## The pressure at which Ti2TaPdSi4 (Pmmm) reaches a target density of states near the Fermi level

Using PBEsol in GPAW, we determine the pressure at which Ti2TaPdSi4 (Pmmm) attains a density of states near the Fermi level of 0.686 states/eV per atom, to within 0.004 states/eV per atom. We compute this quantity only at 0, 5, 10 and 20 GPa.

We start at 0 GPa and obtain 0.697 states/eV per atom. The search starts at one end of the range, where the value turns out too high. The remaining settings all lie on one side, and the run with 5 GPa returns 0.677 states/eV per atom. No setting meets the tolerance. The target of 0.686 states/eV per atom lies between the results for the neighbouring settings 0 GPa and 5 GPa, but neither falls close enough. The closest is 5 GPa, with 0.677 states/eV per atom, and a straight line between the two results reaches the target at about 2.7 GPa.